Searching crystals of space group R3 that contain selenium for a target effective electron mass

We look among 9 crystals of space group R3 that contain selenium for an effective electron mass of 0.265 mₑ within 0.040 mₑ, calculating one candidate after another with PBE in CP2K 2026.2.

The table lists the band gap of every candidate, as known from earlier calculations.

<table>
<tr><th>candidate</th><th>band gap (eV)</th></tr>
<tr><td>K6NbVSe8</td><td>1.29</td></tr>
<tr><td>ScAlGaInSe6</td><td>0.77</td></tr>
<tr><td>ScAlGa2Se6</td><td>0.47</td></tr>
<tr><td>GaIn2BiSe6</td><td>0.66</td></tr>
<tr><td>K6TaNbSe8</td><td>1.84</td></tr>
<tr><td>K6NbAsSe8</td><td>1.20</td></tr>
<tr><td>Na2Nb2Se3O3</td><td>0.61</td></tr>
<tr><td>K6NbPSe8</td><td>1.71</td></tr>
<tr><td>La2AlGaSe6</td><td>1.81</td></tr>
</table>

In earlier results for crystals of space group R3 that contain selenium, band gaps and effective electron masses mostly rise together, a larger band gap going with a larger effective electron mass. This guides the choice.

La2AlGaSe6 comes first and yields 0.608 mₑ. To come down, the search turns to a smaller band gap: K6NbAsSe8 (band gap 1.20 eV) yields 0.629 mₑ. Against the rule of thumb, K6NbAsSe8 lands further from the target. Band gap alone does not decide, and the search goes on. To come down, the search turns to a smaller band gap: GaIn2BiSe6 (band gap 0.66 eV) yields 0.238 mₑ. The result meets 0.265 mₑ within the tolerance, and this crystal is the one looked for.